# Screening of crystals of four elements for a given band gap

Among 14 crystals of four elements, we seek one with a band gap of 1.66 eV within 0.10 eV. The calculations use PW91 as implemented in GPAW, one candidate at a time. The geometries come from an earlier relaxation with PBE.

Each candidate is listed with its known mean atomic mass.

| candidate | structure | mean atomic mass (u) |
|---|---|---|
| MgNi2AgGe2 | Pmn2_1 | 65.80 |
| Pt2Te2SeS | Pm | 126.07 |
| Mg3Si2SnN6 | P31m | 27.65 |
| LaLuSO2 | P3m1 | 75.59 |
| Zn3Hg3Sn2S8 | P3m1 | 80.74 |
| BaLi2SnSe4 | I-42m | 73.23 |
| Co2SbAsS2 | P2_1 | 63.11 |
| Au2SnPbO4 | P-3m1 | 97.98 |
| Zr2SiGeO8 | I-4 | 34.26 |
| HfSi2SnO8 | P-1 | 40.11 |
| CaSn2PbO6 | Amm2 | 58.07 |
| Zn2Cd2HgSe5 | Cm | 95.10 |
| HfSi2Ge2C | P3m1 | 65.32 |
| Mo3GeSnC3 | P3m1 | 64.40 |

Previous results on crystals of four elements indicate that the band gap is mostly smaller where the mean atomic mass is higher. The search relies on this trend.

The first candidate is Zn3Hg3Sn2S8. Its band gap comes out as 0.00 eV. The value lies below the target, so we move to a lower mean atomic mass. HfSi2SnO8 has 40.11 u and gives 2.59 eV. A straight line through the last two results puts the target at a mean atomic mass of about 54.70 u. Among the remaining candidates, CaSn2PbO6 comes nearest, at 58.07 u. It gives 1.57 eV. The target is met by CaSn2PbO6, with 1.57 eV. The search used three runs in total.